This section describes a search among 10 crystals of three elements for one whose minimum direct gap equals 4.0 eV, within 0.2 eV. Each candidate is calculated individually with HSEsol+SOC in the unnamed code. The crystal structures used in these calculations had previously been relaxed with r2SCAN. The table below gives the known mean atomic mass of every candidate.

| candidate | mean atomic mass (u) |
|---|---|
| AlBN2 (R3m) | 16.45 |
| Zn5Te2Se3 (R3m) | 81.90 |
| Mg4TeSe3 (Pm-3m) | 57.72 |
| Cd5Te2Se3 (R3m) | 105.42 |
| Ca4TeSe3 (Pm-3m) | 65.60 |
| ScBN2 (R3m) | 20.95 |
| Al5Sb4As (R3m) | 69.69 |
| BaZrO3 (cubic perovskite) | 55.31 |
| Si5SnN8 (Pm) | 26.51 |
| BaZrSe3 (cubic perovskite) | 93.09 |

For crystals of three elements, previous results indicate that the minimum direct gap is mostly smaller where the mean atomic mass is higher. The next candidate is chosen on this basis. Starting with AlBN2, the result obtained is 5.3 eV. The target has been exceeded, which calls for a higher mean atomic mass. The next candidate is ScBN2, with 20.95 u, and the result is 3.9 eV. This crystal meets the criterion, and no further candidates need to be examined.